# A crystal with a target density of states near the Fermi level among crystals that contain cobalt

I searched 12 crystals that contain cobalt for a density of states near the Fermi level of 0.819 states/eV per atom, with a tolerance of 0.040 states/eV per atom, calculating one candidate at a time with PBEsol in GPAW 26.7.0. The table below gives the known mean atomic mass of each candidate.

| candidate | structure | mean atomic mass (u) |
|---|---|---|
| CoNiRuSi6 | P3m1 | 43.0 |
| Al3CoCu | P3m1 | 40.7 |
| ZrTiCo2Si4 | Pm | 46.2 |
| CoCuSi4 | R-3m | 39.1 |
| CoMo | R-3m | 77.4 |
| CoNiSb2O6 | P4mm | 45.7 |
| MnCoPd3Pt3 | P-4m2 | 127.3 |
| Ti2Co2NiSi4 | P3m1 | 42.7 |
| Al4CoPt | P4/mmm | 60.3 |
| TaCo2Mo | Pmmm | 98.7 |
| CeFeCoGe2 | I-4m2 | 80.0 |
| Co3NiCu3Ag | P-6m2 | 66.8 |

Among crystals that contain cobalt, a higher mean atomic mass has mostly gone with a higher density of states near the Fermi level in earlier results. I relied on that when picking candidates. For CeFeCoGe2, my first candidate, the density of states near the Fermi level is 1.121 states/eV per atom. This is too high, so a crystal with a lower mean atomic mass is next: ZrTiCo2Si4, with 46.2 u. It gives 0.511 states/eV per atom. Linearly, the last two results point to a mean atomic mass of about 63.3 u. The nearest remaining crystal is Al4CoPt with 60.3 u. It comes out at 0.480 states/eV per atom. That result for Al4CoPt goes against the trend, so the mean atomic mass alone doesn't decide it. I continued from this point. To bring the value up, CoMo is chosen for its higher mean atomic mass (77.4 u). Result: 1.190 states/eV per atom. A straight line through the last two results puts the target at a mean atomic mass of about 68.5 u. Of the candidates left, Co3NiCu3Ag comes nearest with 66.8 u, and it gives 0.831 states/eV per atom. That matches 0.819 states/eV per atom, so this is the crystal I was after, found in five runs.